Search over biaxial strain in the (0001) plane for a given minimum direct gap of Al5As4P (R3m)

The aim of this series of runs is to find the biaxial strain in the (0001) plane at which the minimum direct gap of Al5As4P (R3m) reaches 2.13 eV, within 0.01 eV. Each run is a vdW-DF-cx calculation in SIESTA. Calculations in this data set can be run only at -1, -0.5, 0, +0.5 and +1 %, and no intermediate settings are available.

At 0 %, the starting point, the calculation yields 2.07 eV. The value is below the target. Since one run alone does not tell in which direction to go, a second one follows at +1 %, giving 1.90 eV. According to a linear estimate based on the last two runs, the target is reached at about -0.35 %. The nearest available setting is -0.5 %, where the result is 2.13 eV. With this the search was complete, since the result is within the tolerance.

Each run mentioned in this section appears in the table below, arranged in the order of execution.

| strain (%) | minimum direct gap (eV) |
|---|---|
| 0 | 2.07 |
| 1 | 1.90 |
| -0.5 | 2.13 |